Selecting from crystals that contain titanium by density of states near the Fermi level

Among 9 crystals that contain titanium, we look for a density of states near the Fermi level of 0.234 states/eV per atom, within 0.040 states/eV per atom. The density of states near the Fermi level of each candidate is calculated in turn, with rMS-RPBEl in VASP. For each candidate, the volume per atom is known from previous calculations. We list these values first.

```
candidate         volume per atom (Å³)
Ti2N (P-31m)                     12.36
TiVIrMo (F-43m)                  14.45
HfTi2C3 (Immm)                   11.03
Ti3Mo2 (R-3m)                    16.27
TiSi (CsCl type)                 15.10
Ti2TaC3 (Immm)                   10.54
TiAlAg2 (P4/mmm)                 16.70
ZrTi2C3 (Immm)                   11.25
TiSi (Pnma)                      14.91
```

Among crystals that contain titanium, a larger volume per atom has mostly gone with a higher density of states near the Fermi level in earlier results. This tells us where to look first. Our first calculation is for TiSi (CsCl type), with a result of 1.441 states/eV per atom. The result is above the target, so the next candidate should have a smaller volume per atom. We take Ti2TaC3, whose volume per atom is 10.54 Å³, and get 0.257 states/eV per atom. This result agrees with 0.234 states/eV per atom within the tolerance, and the search ends with this crystal after two runs.